# Finding a crystal with the wanted electron affinity among films with (100) faces

To find which of 11 films with (100) faces had an electron affinity of 0.7 eV (tolerance 0.1 eV), I calculated the electron affinity candidate by candidate using SIESTA with PBEsol. The structures were not relaxed in these runs, as that had already been done with r2SCAN.

For each candidate, the band gap from earlier calculations is shown in the table.

```
candidate	crystal structure	film	band gap (eV)
Sc2O3(100)	C2/m	22.5 Å	3.682
AlGa2N3(100)	Cmc2_1	9.5 Å	2.304
Al5As3P2(100)	I-4m2	4.0 Å	2.052
Ca3H2I4(100)	I4/mmm	17.9 Å	2.637
YOF(100)	P4/nmm	3.8 Å	4.774
Lu4S5O(100)	C2	19.6 Å	2.305
LaBC(100)	I4mm	9.9 Å	0.407
Sc2GeTe4(100)	I-4m2	8.7 Å	0.549
HfO2(100)	Pca2_1	10.4 Å	4.103
CaSO4(100)	Cmcm	7.0 Å	5.970
ZrSeO(100)	P4/nmm	5.5 Å	0.850
```

I relied on a trend seen in earlier results for films with (100) faces: a larger band gap mostly came with a smaller electron affinity.

1. First I calculated Ca3H2I4(100). Its electron affinity was 3.3 eV.
2. The result was above the target, so the next candidate needed a larger band gap. I chose YOF(100) (4.774 eV), which gave 0.7 eV.

The result was within the tolerance, so the search among the crystals ended here after two runs.